This section determines the isotropic strain at which ZnSe (zinc blende) attains a volume per atom of 23.7 Å³, with a tolerance of 0.2 Å³. All runs use PBE in the unnamed plane-wave code. Calculations can be run only at the settings -1.54, -0.49, 0, +0.87 and +3.34 %.

The search starts at +3.34 %, where the value is 26.0 Å³.

The current value is too high. Since a stretched lattice has more volume per atom, the setting should move accordingly. The next run uses 0 %. Its value is 23.6 Å³. This meets the target of 23.7 Å³ within the tolerance. The search stops after two runs.